Selecting from crystals that contain silver by bulk modulus

The task is to find which of 12 crystals that contain silver has a bulk modulus of 103.01 GPa, within 3.00 GPa. The bulk modulus is calculated for one candidate at a time, with PBE in VASP. Each candidate has already had its formation energy calculated, and these earlier results are summarised below.

```
candidate     structure  formation energy (eV/atom)
Li2AgAs            Cmcm                     -0.4769
AgSn3             P-6m2                      0.0614
Cs2GaAgCl6        P-3m1                     -1.3864
LiMg2Ag3          P-3m1                     -0.2466
K2InAgCl6         Fm-3m                     -1.3434
NaAgBrCl            R3m                     -1.0692
HfAg3        Cu3Au type                      0.2117
Al2CuAg             R3m                     -0.0352
RbMg2AgF6        P4/mmm                     -2.8723
LiAgO            P4/mmm                     -0.9298
Cs2LaAgCl6        Fm-3m                     -1.9052
Na3Li4AgSe4       P-43m                     -0.9937
```

Within crystals that contain silver, those with a higher formation energy have in earlier results mostly shown a higher bulk modulus, so the formation energy serves as a guide when choosing among the candidates.

1. We start with Cs2LaAgCl6 and obtain a bulk modulus of 21.77 GPa.
2. The value is too low. A higher formation energy should help, so we take HfAg3, whose formation energy is 0.2117 eV/atom, and obtain 102.78 GPa.

We have therefore found the crystal in question and can stop here.